Calculations with rev-vdW-DF2 in Quantum ESPRESSO were used to find the pressure that brought the density of states near the Fermi level of TiS2 (R-3m) to 0.196 states/eV per atom, within 0.004 states/eV per atom. The runs were limited to 0, 1, 2, 3 and 4 GPa. No other settings were possible.

The series began at 0 GPa, with a result of 0.154 states/eV per atom.

The result of the first run, made at an end of the range of settings, was too low. That left only the settings on one side. 2 GPa was tried next and gave 0.196 states/eV per atom.

The result lay within the tolerance, so the search stopped there.